The question here is which of 11 crystals that contain sulfur has a lattice thermal conductivity at 300 K of 3.58 W/(m K), within 0.50 W/(m K). The lattice thermal conductivity at 300 K is calculated one candidate at a time with r2SCAN in the unnamed code. Known values of the mean atomic mass for the candidates are collected in this table.

<table>
<tr><th>candidate</th><th>mean atomic mass (u)</th></tr>
<tr><td>YCuS2 (Pnma)</td><td>54.1</td></tr>
<tr><td>Cd3Te2S (P3m1)</td><td>104.1</td></tr>
<tr><td>ZnCdHgS3 (Imm2)</td><td>79.1</td></tr>
<tr><td>Zn3CdS4 (P-43m)</td><td>54.6</td></tr>
<tr><td>MgCdS2 (I-42d)</td><td>50.2</td></tr>
<tr><td>Cu2ZnSnS4 (I-42m)</td><td>54.9</td></tr>
<tr><td>ZnCd2SeS2 (Imm2)</td><td>72.2</td></tr>
<tr><td>AlAgSeS (I2_12_12_1)</td><td>61.5</td></tr>
<tr><td>Mg2Zn3SeS4 (I-4m2)</td><td>45.2</td></tr>
<tr><td>HfS2 (Fd-3m)</td><td>80.9</td></tr>
<tr><td>MgS (P4_2/mnm)</td><td>28.2</td></tr>
</table>

In earlier results for crystals that contain sulfur, crystals with a higher mean atomic mass were mostly found to have a lower lattice thermal conductivity at 300 K. This is taken into account when selecting the next candidate.

Starting with MgS, we obtain a lattice thermal conductivity at 300 K of 20.42 W/(m K).

This is too high, so a crystal with a higher mean atomic mass is next: HfS2, whose mean atomic mass is 80.9 u. It gives 5.03 W/(m K).

The result lies above the target. We therefore move to a higher mean atomic mass and calculate Cd3Te2S (104.1 u), which yields 3.88 W/(m K).

This is the crystal that was looked for, so the search ends here.